**Biaxial strain in the (11-20) plane and the mean nearest-neighbour distance of Ti3GeO8 (P3m1)**

The task is to find the biaxial strain in the (11-20) plane at which the mean nearest-neighbour distance of Ti3GeO8 (P3m1) reaches 1.765 Å, within 0.001 Å. Rigid-ion Morse calculations in LAMMPS 22 Jul 2025 provide the answer. The setup permits calculations at -1, 0, +1 and +2 % and at no other settings.

At 0 %, the first run yields 1.754 Å. The current result is too low, and stretching a crystal usually moves its atoms apart. The search therefore tries +2 % next and obtains 1.765 Å. The result lies within the tolerance, which ends the search after two runs.